**Finding the share of Te replaced by S at which ZnTe (zinc blende) reaches a target lattice parameter a**

Calculations with PBE in GPAW 26.7.0 are used to find the share of Te replaced by S that brings the lattice parameter a of ZnTe (zinc blende) to 5.837 Å, within 0.040 Å. Calculations can be done at 0, 25, 50, 75 and 100 % and at no other setting.

Starting at 25 %, the result is 5.990 Å. This is too high, and one run does not show which way to go, so a second run is made at 0 %. It gives 6.168 Å. A linear estimate from the last two runs puts the target at about 46 %. The nearest available setting, 50 %, gives 5.811 Å. This is within the tolerance, and the search ends.